Which of 12 crystals that contain cobalt has a maximum atomic spin moment of 2.93 μB, within 0.08 μB? This is answered by calculating the maximum atomic spin moment of one candidate at a time, with PBEsol in GPAW with local orbitals. Structural relaxation was done beforehand with PBE, and the values here were calculated on those structures. The following table collects the density of states near the Fermi level of the candidates, as found in earlier calculations.

```
candidate	DOS within 0.2 eV of the Fermi level (states/eV per atom)
CoGe2TeO6 (Fm-3m)	0.65
K2FeCoSe4 (C2)	0.48
CoCu3 (Fm-3m)	1.46
TiCo (CsCl type)	0.98
CoRu (CsCl type)	1.80
BeCo (CsCl type)	0.92
FeCo (CsCl type)	0.81
MnCoPI (P3m1)	0.63
Fe2Co3Pt3 (P-4m2)	0.83
CoPb2TeO6 (Fm-3m)	0.72
Mn2FeCo (P4mm)	1.01
Cd2CoTeO6 (Fm-3m)	0.60
```

Within crystals that contain cobalt, previous results show an opposite trend between the two properties: as the density of states near the Fermi level increases, the maximum atomic spin moment mostly decreases. The next candidate is chosen with this in mind.

The search starts with Mn2FeCo, whose maximum atomic spin moment turns out to be 2.52 μB.

The last result is too low, so a crystal with a lower density of states near the Fermi level is next: Fe2Co3Pt3, whose density of states near the Fermi level is 0.83 states/eV per atom. It gives 2.93 μB.

This is the crystal that was looked for, found after two runs.